### Screening of films that contain gadolinium by maximum atomic spin moment

To identify which of 12 films that contain gadolinium had a maximum atomic spin moment of 6.795 μB within 0.010 μB, the candidates were calculated individually with PBEsol in the unnamed code. Values of the mean nearest-neighbour distance for each candidate were available from earlier calculations and are listed in the following table.

| candidate | crystal structure | film | mean nearest-neighbour distance (Å) |
|---|---|---|---|
| GdScO3(11-20) | – | 7 Å, Sc at the surface | 2.05 |
| GdZrPt6(111) | – | 9 Å, Zr at the surface | 2.78 |
| Gd2SeO2(0001) | – | 12 Å, Se at the surface | 2.46 |
| Eu3Gd2O5(110) | – | 9 Å, Gd at the surface | 2.37 |
| GdYGe2(010) | Amm2 | 4.3 Å | 2.73 |
| LiGdSe2(11-20) | R-3m | 8.1 Å | 2.62 |
| GdS(110) | rock salt | 3.9 Å | 2.64 |
| GdNbO4(101) | I4_1/a | 4.7 Å | 1.95 |
| GdScPt6(111) | – | 9 Å, Sc at the surface | 2.79 |
| Gd2O3(11-20) | P-3m1 | 7.4 Å | 2.19 |
| Gd2SO2(0001) | – | 12 Å, S at the surface | 2.44 |
| GdCd(110) | CsCl type | 5.3 Å | 3.14 |

Earlier work on films that contain gadolinium had shown a general tendency for a larger mean nearest-neighbour distance to accompany a larger maximum atomic spin moment, and the search followed this tendency. The first candidate was GdZrPt6(111), whose maximum atomic spin moment came out as 6.899 μB. To lower the result, a candidate with a smaller mean nearest-neighbour distance was selected, namely Gd2SO2(0001) (2.44 Å). It gave 6.856 μB. A linear estimate based on the last two results gave a mean nearest-neighbour distance of about 1.96 Å. The candidate GdNbO4(101), with 1.95 Å, was closest and resulted in 6.801 μB. The value agreed with the target of 6.795 μB, so this crystal was taken as the one sought.